### Target lattice parameter a of WMoSe2S2 (P3m1) by varying the pressure

Question: which pressure gives WMoSe2S2 (P3m1) a lattice parameter a of 3.2202 Å, to within 0.0010 Å? Runs with UPET 0.3.1 at the PET-MAD-S 1.6+D3(BJ) level settle it. The calculations are limited to 0, 0.5, 1, 1.5 and 2 GPa.

A first calculation at 0 GPa yields 3.2305 Å.

The value so far is too high. Since pressure usually shortens the lattice parameters, the next setting is 0.5 GPa, which gives 3.2254 Å.

From a straight line through the last two runs, the estimate is 1.01 GPa. The run at 1 GPa, nearest to it, gives 3.2205 Å.

The result is within tolerance, which ends the search after three runs.